Which of these 11 crystals of 5 elements has a mean nearest-neighbour distance of 2.582 Å, within 0.006 Å? I answered this with Stillinger-Weber calculations in LAMMPS 22 Jul 2025, one candidate after another.

I already have the mean atomic mass for all candidates, as follows.

```
candidate      structure  mean atomic mass (u)
Zn2Cd2TeSe2S          P3                 84.15
Zn2CdHgSe2S2          Pm                 83.23
Cd6Hg2Te6SeS         R3m                122.02
Zn2Cd2Te2SeS        Amm2                 90.23
Zn2Cd2Te2SeS        Pmm2                 90.23
CdHg5Te2Se2S2         C2                132.72
Zn2CdHgTe2Se2         Pm                107.11
Cd2Hg2TeSeS2        Amm2                112.09
Zn2Hg2Te2SeS        P3m1                112.27
Zn3Cd3TeSe3S2       P31m                 80.17
Zn4Cd6Te3SeS6         P1                 79.51
```

Earlier results for crystals of 5 elements show that those with a higher mean atomic mass mostly have a larger mean nearest-neighbour distance. I use this to guide the choice. Starting with Zn2Cd2Te2SeS (Amm2), I obtain a mean nearest-neighbour distance of 2.524 Å. The value falls short, so the next candidate is Zn2CdHgTe2Se2, with the higher mean atomic mass of 107.11 u. I get 2.548 Å. Drawing a straight line through the two most recent results, the target corresponds to a mean atomic mass of roughly 131.02 u. Of the candidates left, CdHg5Te2Se2S2 (132.72 u) is nearest, and its result is 2.618 Å. Going by a straight line through the last two results, the target lies near a mean atomic mass of 119.55 u. The closest remaining candidate is Cd6Hg2Te6SeS, at 122.02 u, which gives 2.679 Å. Cd6Hg2Te6SeS did not behave as the rule of thumb predicts and moved the value away from the target. I conclude that the mean atomic mass is not everything and continue. To bring the value down I go to a lower mean atomic mass: Cd2Hg2TeSeS2 at 112.09 u gives 2.583 Å. The result is close enough to 2.582 Å, which makes this the crystal I was after.